**Screening crystals of three elements for a target minimum direct gap**

This entry searches 13 crystals of three elements for a minimum direct gap of 1.21 eV within 0.10 eV, calculating one candidate at a time by r2SCAN+rVV10 in VASP.

I list the volume per atom of each candidate as found in earlier calculations.

```
candidate,structure,volume per atom (Å³)
Mo4TeS7,R3m,19.2
Si7GeC8,P3m1,10.5
SrHCl,P4/nmm,19.3
Ru2SiGe,P2_1,13.6
Ga4TeSe3,P3m1,26.0
ZnPb3O4,P4mm,17.9
ScPdSb,half-Heusler,21.1
AlBN2,Aem2,10.1
MgZrN2,R-3m,11.4
CaClF,P4/nmm,16.8
AlIn2Sb3,P3m1,32.9
TiSnS4,P-6m2,21.1
Ga2TeSe,P-3m1,27.5
```

Among crystals of three elements, a larger volume per atom has mostly gone with a smaller minimum direct gap in earlier results. I let this guide which candidate to try.

A first calculation, for CaClF, gives a minimum direct gap of 6.27 eV. Since the result lies above the target, I choose a candidate with a larger volume per atom. It is AlIn2Sb3 (32.9 Å³), and the result is 0.60 eV. Since the result lies below the target, I choose a candidate with a smaller volume per atom. It is Ga2TeSe (27.5 Å³), and the result is 0.92 eV. To bring the value up I take Ga4TeSe3, whose volume per atom of 26.0 Å³ is smaller. It yields 1.04 eV. That is too low, so I turn to a crystal with a smaller volume per atom: ScPdSb, whose volume per atom is 21.1 Å³. It gives 1.27 eV. The search is complete after five runs, since this is the crystal sought.